Selecting among sheets that contain hafnium by work function

The task is to find which of 13 sheets that contain hafnium has a work function of 5.7 eV, within 0.1 eV. The work function is computed with r2SCAN in GPAW, one candidate at a time.

From earlier calculations, the mean nearest-neighbour distance of each candidate is already known:

```
candidate    mean nearest-neighbour distance (Å)
HfVTeSeS2                                  2.525
ZrHfTaS6                                   2.503
HfTaTeSeS2                                 2.566
HfVSe2S2                                   2.485
HfVTe2S2                                   2.568
HfSiTe                                     2.766
HfTeS                                      2.676
HfTaSe2S2                                  2.530
HfMo2S6                                    2.451
HfTaTe2S2                                  2.600
HfSn2Te4Se2                                2.798
Hf2PTe2                                    2.727
ZrHfTe2S2                                  2.661
```

We rely on a trend seen earlier for sheets that contain hafnium: where the mean nearest-neighbour distance is larger, the work function is mostly smaller. This helps decide which candidate comes next. The calculation for Hf2PTe2, our first candidate, returns 5.0 eV. The result falls short, so we pick HfTaSe2S2, with a smaller mean nearest-neighbour distance of 2.530 Å. Its result is 5.1 eV. Since the value is too low, the next choice is HfMo2S6, whose mean nearest-neighbour distance of 2.451 Å is smaller. It yields 5.7 eV. This crystal meets the target of 5.7 eV within the tolerance, so it is the one we were looking for, found after three runs.